In this example we ask which of 14 crystals of space group P4/mmm has a transverse speed of sound of 3.02 km/s, within 0.10 km/s. The transverse speed of sound is calculated for one candidate at a time, using PET-OMat-S in UPET.

The following table lists the known mean atomic mass of each crystal.

| candidate | mean atomic mass (u) |
|---|---|
| Mn5Ni2Pt3 | 97.73 |
| Mn2PdRh | 79.80 |
| In4NiAg | 104.31 |
| Ti2Al5Co | 36.20 |
| TiTaMo2 | 105.18 |
| TiCuRu2 | 78.39 |
| ZrMoN2 | 53.80 |
| SnPbTeS | 121.39 |
| Nb3AlCu2 | 72.13 |
| Ti2TaAl12Mo | 43.53 |
| LaVSO2 | 50.78 |
| HfVSiC | 67.38 |
| Sc5NiAg4 | 71.50 |
| MnGa2Ru | 73.86 |

To choose among the candidates, we can draw on earlier results for crystals of space group P4/mmm. In these, crystals with a higher mean atomic mass mostly have a lower transverse speed of sound.

To begin with, we calculate ZrMoN2 and find a transverse speed of sound of 3.36 km/s.

This is too high, so we next choose a crystal with a higher mean atomic mass: Sc5NiAg4, whose mean atomic mass is 71.50 u. It gives 2.19 km/s.

Because this is too low, the next run is for HfVSiC, a crystal with a lower mean atomic mass (67.38 u). It yields 2.99 km/s.

This crystal therefore meets the target of 3.02 km/s, and the search is complete. It took three runs.